**Finding the biaxial strain in the (001) plane at which Zn3Ga (Immm) reaches a target volume per atom**

Target: a volume per atom of 16.43 Å³ ± 0.02 Å³ for Zn3Ga (Immm). Runs with MACE-MPA-0 in MACE 0.3.16 vary the biaxial strain in the (001) plane until the target is met. Runs are possible only at -1, 0, +1 and +2 %.

We start at 0 % and get 16.33 Å³. With the value too low, the search turns to +1 %, because stretching a crystal usually gives it more volume. The run gives 16.44 Å³. The result is close enough to the target of 16.43 Å³. The search stops here.